## Screening point defects in crystals that contain iodine for a target change in volume per atom

We search 13 point defects in crystals that contain iodine for one with a change in volume per atom of -1.492 % to within 0.060 %, computing each candidate in turn with PBE+D3(BJ) in the unnamed plane-wave code.

The candidates and their distance to the site's neighbours, as obtained in earlier calculations, are:

```
candidate	crystal structure	defect	mean distance to neighbours (Å)
PbI2	P6_3mc	In-doped, cell of 24 atoms	3.16
AgSbI4	P3m1	As-doped, cell of 24 atoms	2.98
SnPb2I6	P-3m1	Se-doped, cell of 36 atoms	2.91
BiI	C2/m	8.33% Te	2.96
CdPbI4	P3m1	Au-doped, cell of 24 atoms	3.02
KYI2F2	R3m	Te-doped, cell of 24 atoms	3.21
MnPbI4	R-3m	Cl-doped, cell of 24 atoms	2.65
Au2IBr	Amm2	Te-doped, cell of 32 atoms	2.63
Bi2TeI	R-3m	12.5% Cl	2.92
NbI2O	C2	12.5% Ta	1.94
Sb2SeSI2	P2_1/m	12.5% Pb	3.09
SbI3Cl8	P-1	O-doped, cell of 36 atoms	1.85
SbI3	R-3	Pb-doped, −0.5% biaxial strain in the (0001) plane, cell of 32 atoms	3.16
```

Earlier results for point defects in crystals that contain iodine show that a larger distance to the site's neighbours mostly goes with a larger change in volume per atom, which guides the choice of candidates.

Starting with Te-doped Au2IBr, we obtain a change in volume per atom of -0.753 %.

Since the value lies above the target, we choose NbI2O with 12.5% Ta, a crystal with a smaller distance to the site's neighbours (1.94 Å). It returns -0.110 %.

The result for NbI2O with 12.5% Ta moved away from the target, against the rule of thumb, so distance to the site's neighbours does not account for everything. To lower the result, the search moves to a smaller distance to the site's neighbours with O-doped SbI3Cl8 (1.85 Å), which gives -1.469 %.

This is the crystal sought, and the search ends after three runs.